This search fixes the biaxial strain in the (001) plane for which HfNiGe (half-Heusler) reaches a density of 10.612 g/cm³, give or take 0.020 g/cm³. Calculations: PET-OMat-S, UPET. The only settings we can calculate are -3.6, -2.4, -1.2 and 0 %.

At 0 % the calculation returns 10.297 g/cm³.

The current value is too low. Because stretching a crystal usually lowers its density, the search continues with -2.4 % and gets 10.622 g/cm³. That is within the tolerance. The search takes two runs in total.